## A screen of crystals with the wurtzite structure by volume per atom

This part of the data set asks which of 11 crystals with the wurtzite structure has a volume per atom of 26.3 Å³, within 1.0 Å³. The volume per atom is calculated for one candidate at a time with PBE in Quantum ESPRESSO. Each candidate's mean atomic mass was available from the start and is listed below.

| candidate | mean atomic mass (u) |
|---|---|
| HgTe | 164.09 |
| AlSb | 74.37 |
| LiBr | 43.42 |
| HgS | 116.33 |
| CdTe | 120.00 |
| BP | 20.89 |
| VN | 32.47 |
| SiPb | 117.64 |
| CuBr | 71.72 |
| TaN | 97.48 |
| ZnS | 48.72 |

Among crystals with the wurtzite structure, earlier results suggest that a higher mean atomic mass mostly goes with a larger volume per atom. The search uses this to choose the next candidate. First, HgTe is calculated. Its volume per atom is 37.1 Å³. Too high, so the next choice is SiPb, whose mean atomic mass is lower (117.64 u). The result is 30.9 Å³. A linear estimate from the last two results places the target near a mean atomic mass of 83.18 u. The closest remaining candidate is AlSb, at 74.37 u. It gives 30.1 Å³. That is above the target. The next candidate therefore has a lower mean atomic mass: LiBr, at 43.42 u, which gives 25.7 Å³. This is the crystal that was looked for, found after four runs.